We want the biaxial strain in the (100) plane that brings the density of SnS (Cmcm) to 5.57 g/cm³, allowing 0.01 g/cm³ either way. Calculations with PBEsol in GPAW settle this. Calculations are only available at the following settings: -1.5, -1, -0.5 and 0 %.

Our first run is at 0 % and gives 5.46 g/cm³. The value so far is too low. Since stretching a crystal usually lowers its density, the next setting to try is -0.5 %, which gave 5.49 g/cm³. Drawing a straight line through the last two results puts the target at about -1.83 %. We run at -1.5 %, the closest setting available, and get 5.57 g/cm³. That is within the tolerance, so the search stops here.